## Searching crystals of space group P2_1/m for a given minimum direct gap

Here the aim is to find, among 12 crystals of space group P2_1/m, one with a minimum direct gap of 1.552 eV, within 0.200 eV. The calculations use GLLB-SC in GPAW and cover one candidate at a time. These calculations start from structures relaxed with r2SCAN. The table lists each candidate with its mean atomic mass, which is already known.

\begin{tabular}{lr}
\hline
candidate & mean atomic mass (u) \\
\hline
Ag3SnP7 & 59.92 \\
Si2PbN4 & 45.63 \\
YScO3 & 36.37 \\
YInN2 & 57.94 \\
Y2O3 & 45.16 \\
Ge2SiN4 & 32.77 \\
HfTiSe4 & 90.37 \\
ZrHfSe4 & 97.60 \\
HfSi2N4 & 41.53 \\
ZrSi2N4 & 29.06 \\
Si2GeN4 & 26.40 \\
Si2SnN4 & 32.99 \\
\hline
\end{tabular}

Earlier results for crystals of space group P2_1/m show that those with a higher mean atomic mass mostly have a smaller minimum direct gap. This guides the choice.

HfSi2N4 is the first candidate. Its minimum direct gap is 4.249 eV. The value is too high. So the search moves to a higher mean atomic mass. The next candidate is Ag3SnP7 (59.92 u), which gives 1.171 eV. A linear estimate from the last two results places the target near a mean atomic mass of 57.64 u. The closest remaining candidate is YInN2 (57.94 u). It gives 1.634 eV. This crystal fits. Three runs were made in all.